Here the task is to tune the biaxial strain in the (100) plane until the volume per atom of MgGeP2 (I-42d) is 21.3 Å³, within 0.1 Å³. The runs are done with r2SCAN+D3(BJ)-ATM in the unnamed plane-wave code. The available runs cover -2, -1, 0, +1 and +2 %, and no other settings.

Our first run is at 0 %. The result is 21.8 Å³. So far the value is too high. Since stretching a crystal usually gives it more volume, the next run uses -1 %, which gives 21.6 Å³. Fitting a straight line through the last two runs gives about -2.5 % for the target. The next run is therefore at -2 %, the nearest available setting, and gives 21.3 Å³. That is close enough to the target of 21.3 Å³, and we stop after three runs.